For SrAl2SnO6 (I-42m), the pressure giving a mean nearest-neighbour distance of 1.9656 Å, with a tolerance of 0.0009 Å, was searched for. The calculations were carried out at the PET-MAD-S 1.6 level using UPET. Runs are available at 0, 2, 4 and 6 GPa only.

The first run, at 0 GPa, gave 1.9777 Å. A value that is too high has been obtained up to this point. Since pressure usually brings the atoms closer together, the setting 4 GPa is selected next, and the result is 1.9661 Å. The tolerance is met, and the search is concluded with two runs in total.